This part of the data set asks at which pressure the mean nearest-neighbour distance of HgS (P3_221) reaches 2.4315 Å, within 0.0007 Å. The answer comes from calculations with optPBE-vdW in VASP. The data set contains runs for 0, 0.5, 1, 1.5 and 2 GPa, and for no other settings.

The search starts at 1 GPa, where the result is 2.4280 Å.

That is too low, but one result alone does not tell which way to move. So the next run is at 0 GPa, which gives 2.4197 Å.

The last two runs define a straight line that meets the target at about 1.42 GPa. The nearest setting available is 1.5 GPa, where the calculation gives 2.4314 Å.

This meets the target of 2.4315 Å within the tolerance. The search took three runs in total.